Which of 12 crystals of space group Imma had a volume per atom of 13.31 Å³, within 0.20 Å³? To find out, we calculated the volume per atom of one candidate at a time, using PBE+U in VASP. For every candidate, the mean atomic mass was known in advance. It is given in the table below.

| candidate | mean atomic mass (u) |
|---|---|
| MnTlNiF6 | 48.0 |
| Li2FeCoF7 | 23.8 |
| Na2MnCoF7 | 26.6 |
| CsFeNiF6 | 40.2 |
| K2AlNiF7 | 27.0 |
| CsCo2F5 | 43.2 |
| NaVAlO4 | 23.6 |
| Li2InNiF7 | 29.1 |
| NaMnFeO4 | 28.3 |
| Sm2VSbO7 | 53.2 |
| CrCoRuO4 | 39.4 |
| AlCoAg2F7 | 39.5 |

From earlier results we knew that, for crystals of space group Imma, the volume per atom mostly rose with the mean atomic mass. So when we needed a larger volume per atom, we looked at candidates with a higher mean atomic mass.

We began with MnTlNiF6 and obtained a volume per atom of 15.72 Å³. Since the value was too high, the next candidate needed a lower mean atomic mass. We took CrCoRuO4 (39.4 u), which gave 10.91 Å³. The last two results defined a straight line, which met the target at a mean atomic mass of about 43.7 u. We chose CsCo2F5 (43.2 u) as the closest match and obtained 17.09 Å³. We drew a straight line through the last two results. It reached the target at a mean atomic mass of about 40.9 u, so we took CsFeNiF6, the closest remaining candidate at 40.2 u. It gave 16.12 Å³. The result was above the target. We therefore picked AlCoAg2F7, with a lower mean atomic mass of 39.5 u, and got 13.32 Å³. AlCoAg2F7 met the target with 13.32 Å³. This took five runs in total.